Setting the mean nearest-neighbour distance of Zn5Au (P-62m) by adjusting the thickness of a film with (10-10) faces

At what thickness of a film with (10-10) faces does Zn5Au (P-62m) reach a mean nearest-neighbour distance of 2.6356 Å, to within 0.0040 Å? Calculations with PBEsol in the unnamed plane-wave code answer this. Any answer must be taken from the settings that can actually be run, which are 4.1, 8.2, 12.4 and 16.5 Å.

The search begins with a run at 4.1 Å, giving 2.5600 Å. With the first run at the end of the available range and its result too low, the search can only move one way. Next is 12.4 Å, which gives 2.6097 Å.

The result moved towards the target without reaching it, so 16.5 Å, further along, is next. It yields 2.6334 Å. The result lies within the tolerance, which ends the search after three runs.